We searched 11 crystals of three elements for one with a minimum direct gap of 2.473 eV, within 0.100 eV. Each candidate was calculated in turn with LDA in Quantum ESPRESSO. Earlier calculations provide the mean nearest-neighbour distance for all candidates. The table lists them.

```
candidate,structure,mean nearest-neighbour distance (Å)
SnSO,P2_13,2.280
LiAlO2,R-3m,1.942
Ba2PCl,R-3m,3.159
Si2SnO6,C222,1.641
AlCuO2,R-3m,1.848
ZrPtGe,half-Heusler,2.636
Mg2CdO3,P-3m1,2.133
BaHI,P4/nmm,2.908
ZrPdSn,half-Heusler,2.710
MgTiO3,R3c,1.879
GaAlP2,P3m1,2.340
```

Among crystals of three elements, a larger mean nearest-neighbour distance mostly goes with a smaller minimum direct gap, according to earlier results. This trend guided the search.

For SnSO, the first candidate, the minimum direct gap is 0.400 eV.

To raise the result, we chose Si2SnO6, whose mean nearest-neighbour distance is smaller (1.641 Å). This gives 3.324 eV.

A linear estimate places the target near a mean nearest-neighbour distance of 1.827 Å. The closest remaining candidate is AlCuO2, with 1.848 Å, which gives 2.510 eV.

Its value matches 2.473 eV within the tolerance, so this crystal is the one we looked for.